### Density across crystals of the NiAs type that contain arsenic: looking for a match

I am searching 12 crystals of the NiAs type that contain arsenic for a density of 8.9 g/cm³, within 0.2 g/cm³, calculating one candidate at a time with PBEsol in VASP.

Known beforehand for all candidates: the mean atomic mass, as follows.

```json
[
  {"candidate": "BAs", "mean atomic mass (u)": 42.87},
  {"candidate": "GaAs", "mean atomic mass (u)": 72.32},
  {"candidate": "BiAs", "mean atomic mass (u)": 141.95},
  {"candidate": "AlAs", "mean atomic mass (u)": 50.95},
  {"candidate": "LaAs", "mean atomic mass (u)": 106.92},
  {"candidate": "RhAs", "mean atomic mass (u)": 88.92},
  {"candidate": "MoAs", "mean atomic mass (u)": 85.44},
  {"candidate": "IrAs", "mean atomic mass (u)": 133.57},
  {"candidate": "GdAs", "mean atomic mass (u)": 116.09},
  {"candidate": "LiAs", "mean atomic mass (u)": 40.93},
  {"candidate": "InAs", "mean atomic mass (u)": 94.87},
  {"candidate": "CrAs", "mean atomic mass (u)": 63.46}
]
```

From what I have seen before for crystals of the NiAs type that contain arsenic, the mean atomic mass and the density tend to rise together. I pick candidates on that basis.

1. Candidate 1 is BAs. Result: 5.8 g/cm³.
2. To bring the value up I chose MoAs, whose mean atomic mass of 85.44 u is higher. Its result is 9.0 g/cm³.

That matches 8.9 g/cm³ within tolerance, so I have my crystal.